# A target effective electron mass among crystals that contain tin

We seek a crystal with an effective electron mass of 0.235 mₑ, within 0.020 mₑ, among 12 crystals that contain tin. Each candidate is calculated in turn with SCAN, using VASP 6.6.1. Before these calculations, all structures had been relaxed with r2SCAN. The starting point is the band gap of each candidate, taken from earlier calculations. The table lists them.

| candidate | band gap (eV) |
|---|---|
| Ge5SnC6 (Cm) | 1.65 |
| Sn2OF5 (C2/m) | 2.46 |
| HfCd4SnO8 (P2/m) | 1.42 |
| CdSnO3 (Cm) | 0.61 |
| Ba3HfSn2O9 (P4/mmm) | 2.12 |
| Na2SnAs2 (Ibam) | 0.95 |
| HgSnH2O4 (Pmc2_1) | 0.54 |
| Sn9Pb3O16 (C222) | 0.41 |
| Si2GeSnO8 (P3m1) | 3.23 |
| BaSnO3 (I4/m) | 2.00 |
| Mg2SnF6 (P-62m) | 4.43 |
| ZrSi4Sn3S2O14 (Pm) | 1.79 |

In crystals that contain tin, the effective electron mass has mostly increased with the band gap in earlier results. The search relies on this tendency when choosing candidates.

For the first candidate, Sn2OF5, the effective electron mass is 0.494 mₑ. The result is above the target. Moving to a smaller band gap leads to HgSnH2O4, whose band gap is 0.54 eV. The calculation gives 0.240 mₑ. This is the crystal that was looked for. No further candidate needs to be examined.